**A crystal with a target surface energy from a set of films that contain silver**

The aim is to find which of 11 films that contain silver has a surface energy of 1.372 J/m², within 0.010 J/m². The surface energy is calculated with EAM in LAMMPS 22 Jul 2025, one candidate at a time.

Each candidate's mean nearest-neighbour distance, as obtained in earlier calculations, is given in the table.

```
candidate,crystal structure,film,mean nearest-neighbour distance (Å)
AgPb(110),CsCl type,10.4 Å,3.0253
Al5NiAg2(110),Pmm2,7.0 Å,2.7280
Ag6Au(11-20),R-3,3.8 Å,2.7329
AgAu2Pt3(100),C2,9.3 Å,2.6905
AlAg(11-20),WC type,10.2 Å,2.7705
AgAu(010),Pmmn,10.1 Å,2.7952
CoAg(10-10),R-3m,3.9 Å,2.5389
AgAu2(11-20),P-3m1,7.2 Å,2.7470
NiAg3(111),Cu3Au type,11.3 Å,2.7485
Cu4Ag3Pt(11-20),R3m,5.4 Å,2.5691
Al4Ag(10-11),R-3m,7.5 Å,2.7572
```

The choice is guided by earlier results for films that contain silver: where the mean nearest-neighbour distance is larger, the surface energy is mostly lower. First, AgAu(010) is calculated: 1.031 J/m². The result is too low. Next is Cu4Ag3Pt(11-20), whose mean nearest-neighbour distance is smaller (2.5691 Å), giving 1.493 J/m². Since the value exceeds the target, Al5NiAg2(110) follows, with a larger mean nearest-neighbour distance (2.7280 Å) and a result of 1.013 J/m². The value is below the target. A candidate with a smaller mean nearest-neighbour distance, AgAu2Pt3(100) at 2.6905 Å, gives 1.372 J/m². This is within tolerance of the target, 1.372 J/m², so this crystal is the one sought. The search took four runs.